Finding a crystal of a chosen minimum optical phonon frequency among crystals of three elements

The 10 candidates are crystals of three elements, and the aim is a minimum optical phonon frequency of 98.58 cm⁻¹ within 4.00 cm⁻¹. Calculations use PET-OMat-S in UPET 0.3.1, one candidate per run. Values of bulk modulus from earlier calculations are given for each candidate in the table below.

| candidate | structure | bulk modulus (GPa) |
|---|---|---|
| K3GaP2 | C2/c | 14.00 |
| Al3Cu2Ir | P4/mmm | 147.21 |
| Sc7InN8 | C2/m | 188.94 |
| VCrP8 | C2 | 110.68 |
| CoNiPt2 | R-3m | 203.00 |
| CsLaCl4 | R-3m | 21.13 |
| HfVGa4 | Pmmm | 100.14 |
| PdW2B2 | Immm | 293.84 |
| FePtGe2 | P2_1 | 116.60 |
| BaPd2Sb2 | P4/mmm | 56.31 |

Among crystals of three elements, a higher bulk modulus has mostly gone with a higher minimum optical phonon frequency in earlier results. The choice is guided by this.

1. A first calculation, for CsLaCl4, gives 41.34 cm⁻¹.
2. Too low. Next comes Al3Cu2Ir, whose bulk modulus is higher (147.21 GPa). Result: 96.99 cm⁻¹.

With this, a crystal matching the target of 98.58 cm⁻¹ is identified. The search ends here.